I want to find the biaxial strain in the (0001) plane at which the birefringence of InF3 (R-3c) reaches 0.0187, within 0.0005, using PBEsol calculations in VASP. I can only run the calculations at -1.5, -0.75, 0, +0.75 and +1.5 %.

At 0 % the result is 0.0166. The value is below the target. To find out which way to move, I ran +1.5 %, which gives 0.0118.

A straight line through the last two runs reaches the target at about −0.66 %. The nearest setting available is −0.75 %, which gives 0.0188. Close enough to 0.0187. Search done.